# Matching a target maximum zone-centre phonon frequency without LO shift among crystals of space group P2/m

The aim is to find, among 11 crystals of space group P2/m, one whose maximum zone-centre phonon frequency without LO shift is 684.12 cm⁻¹ within 20.00 cm⁻¹. Candidates are done one at a time, with PBEsol in VASP. For each candidate, the mean nearest-neighbour distance is already known from earlier calculations. The values follow.

\begin{tabular}{lr}
\hline
candidate & mean nearest-neighbour distance (Å) \\
\hline
Sc2AlInN4 & 2.175 \\
PtSnSe4 & 2.567 \\
AlInCu2O4 & 1.884 \\
ScIn3Cu4O8 & 1.907 \\
GaAlP2 & 2.295 \\
GaInB2N4 & 1.543 \\
Mg6SO5 & 2.127 \\
TiNbMo2 & 2.701 \\
TaNbMo2 & 2.741 \\
Mg4GaCuO6 & 2.002 \\
GeSn3O8 & 1.992 \\
\hline
\end{tabular}

The candidates are crystals of space group P2/m. In earlier results for such crystals, a larger mean nearest-neighbour distance mostly went with a lower maximum zone-centre phonon frequency without LO shift. This rule guides the search. First comes GaAlP2, with a maximum zone-centre phonon frequency without LO shift of 463.95 cm⁻¹. The result is below the target, so a crystal with a smaller mean nearest-neighbour distance comes next. This is Mg6SO5, with 2.127 Å. Its result is 597.31 cm⁻¹. Joining the last two results with a straight line gives a target mean nearest-neighbour distance of about 2.018 Å. Next is Mg4GaCuO6, the closest left at 2.002 Å. It gives 629.72 cm⁻¹. By a straight line through the last two results, the target lies near a mean nearest-neighbour distance of 1.792 Å. AlInCu2O4 comes closest among the rest (1.884 Å) and gives 702.11 cm⁻¹. With 702.11 cm⁻¹, AlInCu2O4 meets the target of 684.12 cm⁻¹.